## Which biaxial strain in the (0001) plane gives Sb2S3 (R-3m) the wanted maximum zone-centre phonon frequency without LO shift

Calculations with PET-OMat-S+D3(BJ) in UPET serve to determine the biaxial strain in the (0001) plane at which Sb2S3 (R-3m) reaches a maximum zone-centre phonon frequency without LO shift of 274.8 cm⁻¹, within 2.0 cm⁻¹. The accessible settings are limited to -2.4, -1.2, 0, +1.2 and +2.4 %, and no intermediate values can be run.

Starting at 0 %, the result is 283.9 cm⁻¹. Too high so far. With only one run the direction is unknown, so +1.2 % is tried next and gives 274.6 cm⁻¹. Here the result falls within the tolerance, which concludes the search. Between the runs, interpolation puts the point of exactly 274.8 cm⁻¹ at about +1.17 %.